The question is which of 15 crystals of space group P4_2/mnm has a mean nearest-neighbour distance of 2.746 Å, within 0.030 Å. The mean nearest-neighbour distance is calculated for one candidate at a time with PBE in Quantum ESPRESSO 7.5. For each candidate, the mean atomic mass is known in advance:

| candidate | mean atomic mass (u) |
|---|---|
| MgNb2Se6 | 75.99 |
| BeSe | 43.99 |
| HfO2 | 70.16 |
| Ga2MoO6 | 36.82 |
| Al2TeO6 | 30.84 |
| MgNb2S6 | 44.72 |
| Ta | 180.95 |
| Li3CuO3 | 18.91 |
| V2Al | 42.96 |
| HgBi2O6 | 79.39 |
| MgO | 20.15 |
| GeO2 | 34.88 |
| MgNb2O6 | 34.01 |
| MoO2 | 42.65 |
| In2MoO6 | 46.84 |

Earlier results for crystals of space group P4_2/mnm show a trend. Those with a higher mean atomic mass mostly have a larger mean nearest-neighbour distance. This guides the choice of candidate.

For HfO2, the first candidate, the mean nearest-neighbour distance is 2.098 Å. The result falls short. Next comes Ta, with a higher mean atomic mass of 180.95 u. The calculation gives 2.734 Å. The crystal matches the target within the tolerance. No further candidates are needed.